# Locating the share of In replaced by Al at which GaIn3N4 (Pm) reached the desired Poisson's ratio

In this section, the share of In replaced by Al was sought at which the Poisson's ratio of GaIn3N4 (Pm) reached 0.31 to within 0.01. The runs were made with PET-MAD-S 1.6 in UPET. Only the settings 0, 33.3, 66.7 and 100 % were open to calculation.

Starting at 100 %, the calculation gave 0.24. The opening run sat at the limit of the available settings and fell short of the target. With every remaining setting lying on one side, 66.7 % followed and gave 0.27. A straight line through the last two runs reached the target at about 22 %. The nearest available setting was 33.3 %, which gave 0.29. The change had been in the right direction but too small. A run further on, at 0 %, gave 0.31. It fell within the tolerance, so the search stopped at this point.